The goal is a minimum direct gap of 3.02 eV, within 0.03 eV, for PbO (P4/nmm). The setting to adjust is the number of layers, and each run uses HSE06@PBE in GPAW. Structures were not relaxed with the method used here but earlier, with rVV10. The settings that can be run are 1, 2, 3 and 4 layers, and nothing in between.

The first run, at 1 layer, gives 3.55 eV.

Since the starting setting was an extreme one and its result came out too high, the search can only move in one direction. Trying 3 layers gives 3.02 eV. With this, the result is within the tolerance and we stop after two runs.